# Tuning the mean nearest-neighbour distance of NiCu (P4/mmm) by varying the strain along [110] under uniaxial stress

At what strain along [110] under uniaxial stress does the mean nearest-neighbour distance of NiCu (P4/mmm) reach 2.4396 Å, to within 0.0007 Å? We answer this with calculations using LDA in GPAW. Calculations can only be run at the following settings: -1, -0.5, 0, +0.5 and +1 %.

A first run at +1 % yields 2.4462 Å. The current value is too high, and stretching a crystal usually moves its atoms apart. This points towards +0.5 %, where the result is 2.4428 Å. A linear estimate from the last two runs puts the target at about +0.03 %. The nearest setting we can use is 0 %, giving 2.4395 Å. The target of 2.4396 Å is met within the tolerance, and the search ends here.